Screening films with (010) faces for a chosen band gap

Which of these 13 films with (010) faces has a band gap of 2.33 eV, within 0.10 eV? To answer that, the candidates were calculated one at a time with LDA in SIESTA. The table below lists the mean nearest-neighbour distance for each candidate, as known from earlier calculations.

| candidate | crystal structure | film | mean nearest-neighbour distance (Å) |
|---|---|---|---|
| PbTe(010) | – | 8 Å, Te at the surface | 3.08 |
| Hf4ZnSn(010) | C2/m | 5.4 Å | 2.86 |
| SrW2O6(010) | C2/m | 4.4 Å | 1.88 |
| Zr2TiO6(010) | – | 8 Å, Ti at the surface | 1.94 |
| Ca2SnO4(010) | Pbam | 9.7 Å | 2.12 |
| TiAl2(010) | Cmmm | 6.0 Å | 2.70 |
| Cd2SnO4(010) | Pbam | 10.0 Å | 2.10 |
| GeSnO4(010) | Cmmm | 10.0 Å | 1.94 |
| Pd3Ir(010) | P2_1/m | 3.9 Å | 2.53 |
| TaWMo2(010) | – | 9 Å, W at the surface | 2.66 |
| V2Cr3Mo5(010) | – | 11 Å, V at the surface | 2.54 |
| HfO2(010) | P2_1/c | 10.4 Å | 2.01 |
| NiPtSiGe(010) | Pmc2_1 | 11.8 Å | 2.32 |

For films with (010) faces, earlier results suggest a trend: the mean nearest-neighbour distance and the band gap tend to move in opposite directions, so those with a larger mean nearest-neighbour distance mostly have a smaller band gap. This guides which one to pick.

For the first run I took TaWMo2(010), and the result is 0.00 eV.

The result is below the target. I therefore moved to a crystal with a smaller mean nearest-neighbour distance, namely SrW2O6(010) (1.88 Å), which gives 2.57 eV.

The result is above the target. I therefore moved to a crystal with a larger mean nearest-neighbour distance, namely Zr2TiO6(010) (1.94 Å), which gives 2.37 eV.

This crystal is the answer, since its result is within the tolerance of the target.